Goal for PbS (rock salt): find the strain along [110] under uniaxial stress that gives a volume per atom of 26.608 Å³, to within 0.010 Å³. Runs are done in the unnamed code at the HSE06 level. Runs can be done only at -0.5, 0, +0.5 and +1 %.

Beginning with 0 %, the value comes out at 26.576 Å³. So far the value is too low. Known from physics: stretching a crystal usually gives it more volume. Next run uses +1 % and gives 26.680 Å³. The last two runs, joined by a straight line, put the target near +0.31 %. Next is +0.5 %, the nearest available, with 26.628 Å³. No setting meets the tolerance. The target of 26.608 Å³ lies between the results of 0 % and +0.5 %, which are neighbours, but neither is close enough. Closest is +0.5 %, at 26.628 Å³. A straight line between the two results reaches the target at about +0.31 %.